Goal: find the biaxial strain in the (001) plane at which the minimum direct gap of CsTlF3 (Fm-3m) reaches 3.148 eV, within 0.020 eV. Calculations with HSE06@PBE in GPAW 26.7.0. These calculations start from structures relaxed with LDA. Runs are possible only at -2, -1, 0, +1 and +2 %.

Starting at 0 %: 3.326 eV.

Above target. One run does not show which way to go, so +2 % is tried next: 3.485 eV.

Straight-line estimate: -2.2 %. Next run at -2 %, the nearest available, returns 3.138 eV.

Close enough to the target of 3.148 eV. Search finished.